The task is set for Sr2TaGaO6 (Fm-3m). At which biaxial strain in the (110) plane does its volume per atom come to 12.42 Å³, within 0.02 Å³? Calculations with PBEsol in VASP are used to answer this. No settings other than 0, +1, +2 and +3 % can be used for the runs.

First, 0 % is tried. It gives 12.27 Å³.

The present value is too low. The side to search is set by a known relation: stretching a crystal usually gives it more volume. Accordingly +2 % is used. It yields 12.59 Å³.

The target is placed at about +0.9 % by a straight line through the last two runs. The run at +1 %, the nearest setting, gives 12.43 Å³.

This is within the tolerance, and the search ends.